Target for this search: a mean nearest-neighbour distance of 2.849 Å for In4Cu (C2/m), within 0.003 Å, set by choosing the pressure. The runs are done with PBEsol in VASP. We can run the calculations at 0, 1.5, 3 and 6 GPa, and at no other settings.

At 6 GPa, the first result is 2.801 Å.

Our value at this stage is too low, and pressure usually brings the atoms closer together. The next setting is therefore 1.5 GPa, with a result of 2.849 Å. This lies within the tolerance, so the search ends here.